### Adjustment of biaxial strain in the (001) plane to reach a prescribed mean nearest-neighbour distance for MoTe2 (P2_1/m)

For MoTe2 (P2_1/m), the biaxial strain in the (001) plane giving a mean nearest-neighbour distance of 2.7167 Å within 0.0004 Å is located with LDA calculations in CP2K. Results can be obtained at -2.4, -1.6, -0.8 and 0 % and at no intermediate or additional settings.

At 0 %, a value of 2.7249 Å is obtained.
It is known that stretching a crystal usually moves its atoms apart. With the current value too high, -0.8 % was therefore chosen next, and 2.7231 Å was obtained.
Not far enough yet. The next run is made further on, at -2.4 %, and gives 2.7168 Å.
Since the target is reached within the tolerance, the search is complete.